The biaxial strain in the (0001) plane at which Y2CoAgBi2 (R3m) reaches a target volume per atom

We want to find the biaxial strain in the (0001) plane at which the volume per atom of Y2CoAgBi2 (R3m) reaches 25.05 Å³, within 0.05 Å³. We answer this with calculations using MACE-MPA-0 in MACE. The runs are limited to -2, -1, 0, +1 and +2 %.

The first result, at 0 %, is 24.75 Å³. It is known that stretching a crystal usually gives it more volume. The current value is too low, so the next setting was +1 %. This run gave 25.03 Å³. This is within the tolerance of the target, so the search ends.